The band gap of WS2 (R3m) should come to 1.38 eV, within 0.05 eV. Runs with optB88-vdW in CP2K 2026.2 search for the number of layers that gives it. The geometries used here were relaxed with PBE+D3(BJ) beforehand. Runs are possible only at 1, 2, 3 and 4 layers.

The search starts at 4 layers, which gives 1.02 eV.
The opening run took the outermost setting and fell short of the target. This leaves a single direction open. Moving to 2 layers gives 1.36 eV.
This is within tolerance of the target, so the search ends.